A crystal with a set mean nearest-neighbour distance, chosen from crystals that contain carbon

One candidate at a time, rVV10 calculations in the unnamed code give the mean nearest-neighbour distance of 13 crystals that contain carbon, with the aim of reaching 1.89 Å within 0.04 Å.

For every candidate, the mean atomic mass is known in advance. The values are as follows.

| candidate | mean atomic mass (u) |
|---|---|
| H5C7 (P2_1) | 7.43 |
| H3C4N (P-1) | 8.13 |
| SeC2S2N2 (Pnma) | 27.88 |
| C8NCl4 (P-1) | 19.38 |
| Si2SnC3 (P3m1) | 35.15 |
| Te3H8C16 (P2_12_12_1) | 21.59 |
| Si2GeSnC2 (P3m1) | 45.26 |
| AgCNO (Ama2) | 37.47 |
| H4SeCN2 (Pmc2_1) | 15.38 |
| PH2C8SF3 (P-1) | 14.54 |
| Si3Sn4C9 (P3m1) | 41.70 |
| Te2H16C11 (P-1) | 13.91 |
| TiGeSnC (R3m) | 62.80 |

In earlier results for crystals that contain carbon, a larger mean nearest-neighbour distance is mostly found together with a higher mean atomic mass. This helps in picking the next candidate. The search starts with Si2GeSnC2, which gives a mean nearest-neighbour distance of 2.07 Å. This is above the target, and AgCNO is chosen next for its lower mean atomic mass of 37.47 u. It yields 1.47 Å. According to a straight line through the last two results, a mean atomic mass of about 42.92 u should meet the target. The closest of the remaining crystals is Si3Sn4C9, with 41.70 u, which gives 1.88 Å. This crystal is the one that was looked for, and the search ends after three runs.